Target minimum optical phonon frequency among crystals of space group R3m that contain arsenic

The aim is to find, among 9 crystals of space group R3m that contain arsenic, a crystal whose minimum optical phonon frequency is 44.8 cm⁻¹ within 1.0 cm⁻¹. Each candidate is calculated in turn with PBE+D3(BJ) in SIESTA 5.4.2. The table below gives the volume per atom of each candidate. All values come from earlier calculations.

| candidate | volume per atom (Å³) |
|---|---|
| AlInSbAs | 29.115 |
| AlInBiAs | 30.652 |
| Al2AsP | 21.780 |
| InBAsP | 19.596 |
| RbLuAsI | 33.219 |
| In5As4P | 28.265 |
| GaInAs2 | 26.235 |
| GaInAsP | 24.728 |
| Mg2AsCl | 26.066 |

The choice of candidates is guided by earlier results for crystals of space group R3m that contain arsenic. In these, the minimum optical phonon frequency is mostly lower when the volume per atom is larger. Starting with GaInAs2, the result is 47.3 cm⁻¹. The value lies above the target. The next choice is AlInSbAs, with a larger volume per atom of 29.115 Å³. It gives 44.8 cm⁻¹. This value is within the tolerance. The search ends with this crystal, after two runs.